Which of 12 crystals that contain aluminium has a band gap of 1.39 eV, within 0.10 eV? Candidates were calculated one after another with revTPSS in VASP. All calculations were performed on structures relaxed beforehand with PBEsol. Each candidate's mean atomic mass, known in advance, appears in the table below.

\begin{tabular}{lrr}
\hline
candidate & structure & mean atomic mass (u) \\
\hline
SrAl2PbO6 & P4/mmm & 44.5 \\
AlGaInAs3 & Fdd2 & 72.7 \\
Nd2AlGaO6 & R-3 & 48.1 \\
Al3InAs4 & Cm & 61.9 \\
TaAlO4 & Pbcn & 45.3 \\
Y3AlGaIn3N8 & C222 & 51.2 \\
Al2InSbP2 & P3m1 & 58.7 \\
AlBiO3 & R-3 & 56.8 \\
ScAl2GaN4 & Pm & 28.1 \\
AlIn3Sb2N2 & Pmm2 & 80.4 \\
Y3AlGa4N8 & C222 & 42.8 \\
AlGa2SbAs2 & Imm2 & 73.0 \\
\hline
\end{tabular}

The choice of the next candidate was based on earlier results for crystals that contain aluminium, in which a higher mean atomic mass mostly accompanies a smaller band gap.

1. For Y3AlGa4N8, the first candidate, the calculated band gap is 1.83 eV.
2. With the value above the target, we turned to Nd2AlGaO6, whose mean atomic mass is higher at 48.1 u, giving 1.43 eV.

This crystal is therefore the one sought, and the search ended after two runs.